Finding a crystal with a given Debye temperature among crystals that contain silicon

Let us find, among 13 crystals that contain silicon, one whose Debye temperature is 692 K within 20 K. We calculate the candidates one by one with MACE-MPA-0 in MACE. For every candidate the mean atomic mass is already known. Here it is:

| candidate | structure | mean atomic mass (u) |
|---|---|---|
| SiSn6O8 | F-43m | 58 |
| SiGe2SnO8 | Cmmm | 35 |
| Mg4SiGe3N8 | P1 | 28 |
| HfSi4Ge3O16 | P1 | 32 |
| Co6SiGeSn | P-6 | 64 |
| HfCo6Si3Ge3 | P-6m2 | 64 |
| CdSi2SnO7 | C2 | 36 |
| HfTi2SiO8 | C2/m | 36 |
| FeSi | P2_13 | 42 |
| RuMoSiC | P3m1 | 59 |
| NbSi6C7 | R3m | 25 |
| SiGe5N8 | R-3m | 36 |
| Co2Ni2SiGe3 | P1 | 60 |

Among crystals that contain silicon, a higher mean atomic mass has mostly gone with a lower Debye temperature in earlier results, which tells us where to look. The first candidate is SiSn6O8. Its Debye temperature comes out as 184 K. This is too low, so a crystal with a lower mean atomic mass is chosen next: NbSi6C7, with a mean atomic mass of 25 u. It gives 874 K. A linear estimate from the last two results suggests a mean atomic mass of roughly 34 u. We take SiGe2SnO8, whose mean atomic mass of 35 u is nearest, and get 723 K. Too high a result points to a higher mean atomic mass, and HfTi2SiO8, at 36 u, is calculated next, yielding 687 K. The result is close enough, so the search can stop here with this crystal.